## Tuning the volume per atom of La2NiS4 (I4/mmm) by varying the strain along [001] under uniaxial stress

At which strain along [001] under uniaxial stress does the volume per atom of La2NiS4 (I4/mmm) come to 22.70 Å³, within 0.02 Å³? This is found out here by a series of calculations with MACE-MPA-0, carried out in MACE. Calculations can be run only at the following settings: -3, -2, -1 and 0 %.

To begin with, a calculation is made at -2 %. It gives 22.46 Å³. The result obtained so far is too low. This can be corrected by using the fact that stretching a crystal usually gives it more volume. On that basis -1 % is chosen, giving 22.57 Å³. By a linear estimate through the last two points, about +0.2 % would be needed. The run is therefore made at 0 %, the nearest available setting, and gives 22.69 Å³. The result is close enough to the target, 22.70 Å³, and no further runs are needed. In total, three runs were made.